This search concerns Ta3SnS6 (P6_3/mcm): which biaxial strain in the (11-20) plane brings its mean nearest-neighbour distance to 2.5275 Å, within 0.0010 Å? Each run is a calculation with MACE-MPA-0 in MACE. Calculations are possible at -2.4, -1.6, -0.8 and 0 % and at no other settings.

The search begins at -0.8 %, with a result of 2.5205 Å.

As stretching a crystal usually moves its atoms apart, and the present result is too low, the setting 0 % lies on the appropriate side. Its run gives 2.5275 Å.

This is within the tolerance, and the search ends here.